## Finding a crystal with a given formation energy among crystals of space group Cm

In this example we search 11 crystals of space group Cm for a formation energy of -0.3208 eV/atom, allowing 0.0600 eV/atom, and we calculate the formation energy of one candidate at a time with r2SCAN in VASP 6.6.1. Earlier calculations provide the mean nearest-neighbour distance for each of the candidates, and we collect these values in the table that follows.

```
candidate,mean nearest-neighbour distance (Å)
Li4Nb4S7O,2.3951
ZrTiN2,2.1468
AlGaIn2S5O,2.2718
Ga2In2SbAsP2,2.4700
MgZnCd2Te4,2.7362
Sc4HfSi2GeO14,1.7846
Zr2W3MoN6,2.1863
Na4Se5S,2.5869
Al3AsP2,2.3826
MgZnCd3Te5,2.7500
NiPd2Sn4,2.6916
```

Since earlier results for crystals of space group Cm mostly pair a larger mean nearest-neighbour distance with a higher formation energy, we can use the mean nearest-neighbour distance to steer the search among these candidates.

Beginning with AlGaIn2S5O, we find a formation energy of -0.9967 eV/atom. To raise the result, a candidate with a larger mean nearest-neighbour distance is selected: Ga2In2SbAsP2 (2.4700 Å), giving -0.3263 eV/atom. Since this is within the tolerance of the target, this crystal is the one we were looking for.